# Searching crystals of three elements for a target effective electron mass

To find an effective electron mass of 1.396 mₑ within 0.050 mₑ among 13 crystals of three elements, the candidates are calculated one by one with AM05 in SIESTA. All calculations start from structures relaxed beforehand with r2SCAN.

Earlier calculations give the band gap of each candidate, listed in the following table.

```
candidate  structure  band gap (eV)
AlGa4P5          R3m           1.56
ZnGeP2         I-42d           1.24
CaZn2O3       I4/mmm           1.28
AlInO3          Imma           1.83
LaScO3          P3m1           3.53
HfSiO4        P6_3mc           5.41
ZnSiCl6          P-3           1.77
Ca3SeS2        P-3m1           2.14
Zr3N2O3       Cmc2_1           2.72
HfSn3O8         C2/m           1.79
HfSi3O8         C2/m           3.33
Mg2Zn3O5          Cm           1.74
TiGeO4          P312           3.85
```

The choice of candidates is guided by earlier results for crystals of three elements, in which a larger band gap mostly coincides with a larger effective electron mass.

The calculation for AlInO3, taken first, yields 0.284 mₑ.

The result lies below the target. The search therefore moves to TiGeO4, whose band gap is larger at 3.85 eV, and obtains 1.676 mₑ.

The last two results, joined by a straight line, point to a band gap of about 3.44 eV. LaScO3, with 3.53 eV, is the closest remaining candidate and gives 1.039 mₑ.

No untried candidate has a band gap between 3.53 eV and 3.85 eV, which is the range that the guiding rule and the results so far indicate for the wanted crystal. The search therefore stops at this point. Its closest result was the value of 1.676 mₑ for TiGeO4.